## Selecting from crystals that contain silicon by elastic constant C13

The target is an elastic constant C13 of 41.96 GPa, with a tolerance of 4.00 GPa, among 10 crystals that contain silicon. Each candidate is calculated in turn with PET-OMat-S in UPET.

For each candidate, the formation energy is already known from earlier calculations:

```
candidate	structure	formation energy (eV/atom)
ZrSi2C3	I-4m2	-0.0476
SiC	wurtzite	-0.2573
Ni2Pt2SiGe	P4mm	-0.5138
Co3Ru2Si10	I4/mmm	-0.3758
ZrSi2SnC2	P3m1	0.2759
BeAl2SiN4	I-42m	-1.3300
IrRuSiGe	P4mm	-0.3037
Si5Sn2	R3m	0.1399
Si9Sn	R3m	0.0727
CoPd2Si6	I4/mmm	-0.2996
```

Among crystals that contain silicon, a higher formation energy has mostly gone with a lower elastic constant C13 in earlier results, and the search uses this as a guide.

First in line is Si5Sn2, with an elastic constant C13 of 31.54 GPa. Since the value is below the target, a candidate with a lower formation energy is chosen: Si9Sn, at 0.0727 eV/atom. Its result is 35.74 GPa. The result falls short of the target. Moving to a lower formation energy, the next candidate is SiC (−0.2573 eV/atom), which gives 39.48 GPa. Here the search is complete. This is the crystal that matches 41.96 GPa.